The task is to find the strain along [001] under uniaxial stress at which SiGeO4 (Cmmm) has a minimum optical phonon frequency of 178 cm⁻¹, give or take 1 cm⁻¹. We use PBEsol in GPAW and try one setting after another. Only -2, -1, 0, +1 and +2 % are available as settings for the runs, and any answer must be chosen from among them.

Our first calculation, at 0 %, yields 175 cm⁻¹. The value is below the target. Since one run does not show the direction, we try -1 % next and get 171 cm⁻¹.

If we draw a straight line through the two most recent results, it meets the target near +0.8 %. We therefore run at +1 %, the closest available setting, and get 178 cm⁻¹. That result is close enough to the target, 178 cm⁻¹, and the search ends after three runs.